**Finding the biaxial strain in the (0001) plane that gives BaTiO3 (P6_3/mmc) a chosen density**

The goal is a density of 5.89 g/cm³ for BaTiO3 (P6_3/mmc), with a tolerance of 0.01 g/cm³. We vary the biaxial strain in the (0001) plane and calculate each case with PBE in Quantum ESPRESSO. The choice is restricted. Runs are possible at -3, -2, -1 and 0 %, and not at values in between.

At 0 %, the starting point, the value comes out as 5.72 g/cm³. Here the result is too low. Since stretching a crystal usually lowers its density, we can tell where to look rather than guess. The next run uses -1 %, and it yields 5.80 g/cm³. A straight line through the last two runs reaches the target at about -2.1 %. The nearest available setting is -2 %, which gives 5.89 g/cm³. This is within the tolerance of the target, so the search ends after three runs.

The following table sums up the runs. They are listed in the same order as they were performed.

<table>
<tr><th>strain (%)</th><th>density (g/cm³)</th></tr>
<tr><td>0</td><td>5.72</td></tr>
<tr><td>-1</td><td>5.80</td></tr>
<tr><td>-2</td><td>5.89</td></tr>
</table>